To find the shear strain between [110] and [001] at which TaAg (P4/nmm) has a Fermi velocity of 4.31 ×10⁵ m/s, within 0.01 ×10⁵ m/s, a series of r2SCAN calculations was run in VASP. Runs can be performed at 0, +1.5, +3 and +4.5 %, and at no settings in between.

Starting from 0 %, the first result is 4.43 ×10⁵ m/s.

The opening run sat at one end of the available settings, and the value it produced was too high. The remaining candidates all lie on one side, so +3 % comes next. Its result is 4.31 ×10⁵ m/s.

The result lies within the tolerance, and the search is complete after two runs.